Calculations with PET-OMat-S, run in UPET 0.3.1, are made one candidate at a time to find which of 10 crystals that contain silicon reaches a longitudinal speed of sound of 7.790 km/s, within 0.100 km/s. The candidates and their known values of the mean atomic mass are given below.

```
candidate,structure,mean atomic mass (u)
TiVSi4,P2_1/m,35
Ta3Si2Ge4,C2,99
Hf3Ta2Si,P6_3/mmc,154
Si2Ge7Sn3,Cm,77
Ti2SiC,Pmn2_1,34
IrMoSiGe,Pmm2,97
NiRuSi2,P4/mmm,54
NiWSi4,C2/m,59
Si4SnC5,P3m1,29
YAl2SiGe,P-3m1,49
```

Earlier results for crystals that contain silicon show that those with a higher mean atomic mass mostly have a lower longitudinal speed of sound. This guides the choice of candidates. For NiRuSi2, the first candidate, the calculated longitudinal speed of sound is 6.300 km/s. This is too low, so a crystal with a lower mean atomic mass is tried next: Ti2SiC, whose mean atomic mass is 34 u. It gives 7.805 km/s. The search is complete. The 7.805 km/s found for Ti2SiC lies within the tolerance.